The aim is to find the strain along [100] under uniaxial stress at which TaV2W3 (Cmmm) has a volume per atom of 14.77 Å³, to within 0.01 Å³. Calculations use LDA in VASP. Only the settings -1.5, -0.75, 0, +0.75 and +1.5 % can be computed, and the search is restricted to them.

The first run, at -1.5 %, gives 14.74 Å³. So far the result is too low. It is known that stretching a crystal usually gives it more volume. This points to -0.75 % as the next setting, which yields 14.78 Å³. This is within the tolerance, so the search stops here. Exactly 14.77 Å³ would occur at about -0.938 %, interpolated between the runs.